Question: at which biaxial strain in the (0001) plane does the density of Ge3N4 (P6_3/m) reach 5.237 g/cm³, within 0.020 g/cm³? Calculations with PBEsol in GPAW 26.7.0 are used to answer it. Only the following settings can be checked: -4.5, -3, -1.5 and 0 %.

First, at 0 %: 5.176 g/cm³. Current result: too low. It is known that stretching a crystal usually lowers its density. That points to -3 %, which gives 5.409 g/cm³. With the target bracketed by -3 % and 0 %, -1.5 % was chosen next and gives 5.293 g/cm³. No available setting meets the target. Neighbours -1.5 % and 0 % bracket 5.237 g/cm³, yet both miss the tolerance. Closest: -1.5 %, at 5.293 g/cm³. Linear interpolation puts the target at about -0.8 %.

The table below gives every run from this memo, in order of execution.

```
strain (%)  density (g/cm³)
0                     5.176
-3                    5.409
-1.5                  5.293
```